Our target is a band gap of 4.356 eV for H4CSN2 (Pmc2_1), with a tolerance of 0.020 eV. The setting we vary is the pressure, and each run uses HSE06+D3 in VASP. The workflow can run calculations only at 0, 1, 2 and 4 GPa.

The search begins with a run at 0 GPa, which gives 4.593 eV.

With the first result too high and the first setting already at the edge of the range, there is only one direction left to search. Running 1 GPa next gives 4.473 eV.

Fitting a straight line to the last two runs places the target at about 2.0 GPa. We take 2 GPa, the nearest available setting, which yields 4.351 eV.

With that, the target is reached within the tolerance and the workflow stops.